ZnSiO3 (R32): setting the minimum direct gap by means of biaxial strain in the (0001) plane

The aim is to find the biaxial strain in the (0001) plane at which the minimum direct gap of ZnSiO3 (R32) reaches 3.3 eV, within 0.1 eV. This is determined by calculations with PBEsol in VASP 6.6.1. The set of admissible settings is restricted to -1, 0, +1 and +2 %.

A first calculation is carried out at -1 %. It gives 3.7 eV. At the extreme setting used first, the computed value is too high. The remaining settings lie on a single side, and +1 % is taken next. It gives 3.5 eV.

The last step went in the right direction but not far enough, so the next run is made further on, at +2 %. It gives 3.3 eV. As this lies within the tolerance, the search terminates here.